Searching among crystals of the CsCl type for a given elastic constant C12

The task is to find, among 10 crystals of the CsCl type, a crystal whose elastic constant C12 is 46.5 GPa within 5.0 GPa. Each candidate is calculated in turn with PBEsol, using the unnamed plane-wave code. From earlier calculations, the mean nearest-neighbour distance of each candidate is already known, as listed below.

\begin{tabular}{lr}
\hline
candidate & mean nearest-neighbour distance (Å) \\
\hline
MgTi & 2.88 \\
LiLu & 3.10 \\
YZn & 3.05 \\
GaNi & 2.49 \\
AlRu & 2.58 \\
ZnAg & 2.70 \\
ThP & 3.04 \\
FePd & 2.60 \\
VMo & 2.63 \\
MgAg & 2.84 \\
\hline
\end{tabular}

Earlier results for crystals of the CsCl type show that those with a larger mean nearest-neighbour distance mostly have a lower elastic constant C12. We use this to guide the choice.

1. We begin with VMo, and its elastic constant C12 is found to be 159.3 GPa.
2. To bring the value down, we move to ThP, whose mean nearest-neighbour distance of 3.04 Å is larger. Its result is 63.8 GPa.
3. Too high, so a larger mean nearest-neighbour distance is wanted. We take LiLu (3.10 Å), which yields 26.1 GPa.
4. The straight line through the last pair of results reaches the target at a mean nearest-neighbour distance of about 3.07 Å. We therefore take YZn, whose mean nearest-neighbour distance is 3.05 Å, and find 51.7 GPa.

The search closes without a result. Both the rule used to choose candidates and the values computed so far point to a mean nearest-neighbour distance in the interval from 3.05 Å to 3.10 Å, and no candidate left untested lies in it. Of the crystals examined, YZn came closest, at 51.7 GPa.